Adjusting the pressure to reach a set lattice parameter b in AlIn2Sb2As (Imm2)

At which pressure does the lattice parameter b of AlIn2Sb2As (Imm2) come to 13.043 Å, within 0.020 Å? This was determined from r2SCAN calculations performed in VASP 6.6.1. Runs are available at 0, 1.5, 3 and 4.5 GPa and at no other settings.

We began at 0 GPa, which yielded 13.340 Å. The value obtained so far was too high. Since pressure usually shortens the lattice parameters, the next run used 1.5 GPa, which gave 13.223 Å. A straight line through the last two points reaches the target at about 3.8 GPa. The nearest available setting is 4.5 GPa, which gave 13.031 Å. With this value inside the tolerance, the search was concluded.